Calculations with HSE03 in VASP 6.6.1, one candidate at a time, look for an electron affinity of 5.19 eV within 0.06 eV among 15 sheets that contain selenium. Crystal structures relaxed with PBE+D3(BJ) before these calculations. Known band gaps of the candidates, taken from earlier calculations, are listed below.

```json
[
  {"candidate": "ZrSe2", "form": "4 layers", "band gap (eV)": 0.68},
  {"candidate": "Bi2Se3", "form": "3 layers", "band gap (eV)": 0.68},
  {"candidate": "GeSnSe2S2", "form": "2 layers", "band gap (eV)": 0.73},
  {"candidate": "Sb2Se3", "form": "single layer", "band gap (eV)": 1.17},
  {"candidate": "GaInSe2", "form": "2 layers", "band gap (eV)": 1.78},
  {"candidate": "HfSeS", "form": "2 layers", "band gap (eV)": 1.17},
  {"candidate": "ZrHfSe4", "form": "2 layers", "band gap (eV)": 0.81},
  {"candidate": "WSe2", "form": "2 layers", "band gap (eV)": 1.63},
  {"candidate": "GeSeS", "form": "2 layers", "band gap (eV)": 0.34},
  {"candidate": "GaInSeS", "form": "2 layers", "band gap (eV)": 1.86},
  {"candidate": "Sc2CdSe4", "form": "single layer", "band gap (eV)": 1.87},
  {"candidate": "Y2Se3", "form": "2 layers", "band gap (eV)": 2.38},
  {"candidate": "MoSe2", "form": "2 layers", "band gap (eV)": 1.47},
  {"candidate": "GeSn3Se8", "form": "single layer", "band gap (eV)": 0.87},
  {"candidate": "InSe", "form": "single layer", "band gap (eV)": 2.30}
]
```

In earlier results for sheets that contain selenium, band gaps and electron affinities mostly move in opposite directions: a larger band gap usually means a smaller electron affinity. This guides the choice.

The first candidate, Y2Se3, gives 4.56 eV. Since the result falls short, the next pick has a smaller band gap: GaInSeS at 1.86 eV, yielding 4.36 eV. Against the rule of thumb, the result for GaInSeS moved away from the target. Band gap alone does not decide it. Search continues. Since the target is undershot, the next candidate is Sb2Se3, whose band gap is smaller at 1.17 eV, and it returns 4.28 eV. For Sb2Se3 the value went the wrong way, so band gap is not the only factor. Continuing. Since the result falls short, the next pick has a smaller band gap: ZrSe2 at 0.68 eV, yielding 5.19 eV. Match found after four runs: this crystal meets 5.19 eV within tolerance.